### Share of Sc replaced by Al needed to reach a target bulk modulus in ScN (rock salt)

We look for the share of Sc replaced by Al at which the bulk modulus of ScN (rock salt) equals 266 GPa, allowing a tolerance of 3 GPa. The answer comes from calculations with PET-OMAD-S+D3(BJ) in UPET. The runs were limited to 0, 25, 50, 75 and 100 %, and any answer has to be chosen from among these settings.

Run one is made at 0 %. It gives 205 GPa.

Run one used an extreme setting and fell short of the target. With only one direction left to try, 25 % came next and gave 221 GPa.

From the last two runs, a linear estimate places the target at roughly 95 %. The next run is at 100 %, the closest available setting, and yields 266 GPa.

The value is within the tolerance, which completes the search after three runs.